## Search among films that contain nickel for a given maximum atomic spin moment

Using vdW-DF-cx in SIESTA 5.4.2, the maximum atomic spin moment is calculated for candidates from 8 films that contain nickel in turn until one lies within 0.070 μB of 0.926 μB. Before the present calculations, each structure was relaxed with PBE.

The following values of the density of states near the Fermi level come from earlier calculations on the candidates.

| candidate | crystal structure | film | DOS within 0.2 eV of the Fermi level (states/eV per atom) |
|---|---|---|---|
| Fe3Ni2(001) | Immm | 6.7 Å | 1.03 |
| FeNi(11-20) | WC type | 8.8 Å | 1.03 |
| NiPt(11-20) | WC type | 6.8 Å | 1.73 |
| Ni2Pd(11-20) | P-3m1 | 4.0 Å | 1.83 |
| NiPd(100) | Pmmn | 9.4 Å | 1.83 |
| Ni3Pt2(001) | C2/m | 8.4 Å | 1.71 |
| CoNiPt(010) | Imm2 | 7.3 Å | 1.44 |
| NiO(001) | rock salt | 6.3 Å | 0.96 |

The candidates are films that contain nickel. For such films that contain nickel, earlier results link a higher density of states near the Fermi level with a smaller maximum atomic spin moment in most cases. The choice relies on this link. The first calculation, for FeNi(11-20), yields a maximum atomic spin moment of 3.110 μB. To bring the value down, Ni2Pd(11-20) is calculated next, with a higher density of states near the Fermi level of 1.83 states/eV per atom. It yields 0.901 μB. At 0.901 μB, Ni2Pd(11-20) reaches the target. In total, two runs were needed.